I looked among 10 crystals of space group Pnma for an effective electron mass of 0.308 mₑ, within 0.010 mₑ. The effective electron mass was calculated for one candidate after another, with r2SCAN+D3(BJ) in VASP 6.6.1. The table below lists the band gap of each candidate, taken from earlier calculations.

| candidate | band gap (eV) |
|---|---|
| SbSI | 1.9 |
| AsPO4 | 5.4 |
| AsSI | 1.6 |
| HgS | 1.7 |
| BiSeI | 1.8 |
| BiIO | 2.4 |
| As2Se3 | 0.9 |
| SbSBr | 2.0 |
| BiSCl | 2.2 |
| Sb2S3 | 1.5 |

For crystals of space group Pnma, earlier results indicate that a larger band gap mostly goes with a larger effective electron mass, and I chose the candidates with this in mind.

For the first candidate, AsSI, the effective electron mass is 0.270 mₑ.

The result lies below the target, so the next candidate was BiSeI, with a larger band gap of 1.8 eV. Its result is 0.311 mₑ.

This is the crystal sought, with a value that matches 0.308 mₑ within the tolerance.